Problem: find a crystal among 13 crystals that contain germanium with a band gap of 4.864 eV, within 0.100 eV. Method: calculate the band gap with HSE06@PBE in GPAW 26.7.0, candidate by candidate. The structures used here come from an earlier relaxation with PBEsol.

We already know the mean atomic mass of each candidate. The values are these:

```
candidate              mean atomic mass (u)
SiGeS4 (I-4)                           38.2
Cs3AuGe4 (Pmmn)                       110.8
Si2Ge (I-4m2)                          42.9
HfSi2Ge3Sn2O16 (Pmm2)                  39.4
Ge2SnN4 (Imma)                         45.7
Zr2SiGeO8 (Cmmm)                       34.3
HfGe2SnO8 (P2/m)                       47.5
SiGe3N4O2 (P1)                         33.4
SiGeSeS3 (P1)                          46.0
Hf4SiGeN8 (C2/m)                       66.2
In2SiGeO7 (Cm)                         40.2
Ge3TeSeS (I4mm)                        76.1
Ge2SnN4 (R3m)                          45.7
```

Earlier results for crystals that contain germanium show that those with a higher mean atomic mass mostly have a smaller band gap. This guides the choice.

Our first choice is Hf4SiGeN8, and its band gap is 1.997 eV.

This is too low, so the next candidate should have a lower mean atomic mass: SiGe3N4O2, with 33.4 u. It gives 4.810 eV.

No further crystals need to be checked, since this one is within the tolerance of the target.